The task is to find, among 13 crystals that contain silicon, one whose effective electron mass equals 0.605 mₑ within 0.030 mₑ. Each candidate is calculated in turn with SIESTA at the PBEsol level. All crystal structures had first been relaxed with PBE before the values were calculated. Values of the minimum direct gap are available for all candidates from earlier calculations. They are set out in the following table.

| candidate | minimum direct gap (eV) |
|---|---|
| Al2Ga2SiO8 (C2/m) | 3.10 |
| ScGaSi2O7 (C2) | 3.89 |
| Mg4SiGe3N8 (P1) | 2.57 |
| Mg2SiSnP4 (C2) | 1.55 |
| Mg2SiSnAs4 (C2) | 0.82 |
| ZrSi2O6 (C222) | 5.23 |
| ZnSiH6 (Imma) | 2.37 |
| ZnSiO3 (R32) | 3.50 |
| Zr3Si3N8 (R3) | 2.33 |
| LuScSi2O7 (C2) | 4.66 |
| Hf3Si3N8 (R3) | 2.62 |
| Mg2SiSnN4 (C2) | 2.25 |
| MgZnSiGeO6 (R3) | 3.41 |

In earlier results for crystals that contain silicon, the minimum direct gap and the effective electron mass mostly rise together: a larger minimum direct gap is accompanied by a larger effective electron mass. The choice of candidates follows this trend. The first candidate is Al2Ga2SiO8, and its effective electron mass comes out as 0.360 mₑ. Too low a value calls for a larger minimum direct gap, and ZnSiO3, with 3.50 eV, is calculated next, yielding 0.320 mₑ. With ZnSiO3, the distance to the target increases, so the minimum direct gap cannot be the only relevant quantity. The search is carried on. As the value lies below the target, LuScSi2O7 is selected, having a larger minimum direct gap of 4.66 eV. It gives 2.101 mₑ. A straight line through the last two results puts the target at a minimum direct gap of about 3.69 eV. Of the candidates left, ScGaSi2O7 comes nearest, at 3.89 eV. It gives 0.595 mₑ. The target, 0.605 mₑ, is met by this crystal, which is therefore the one sought.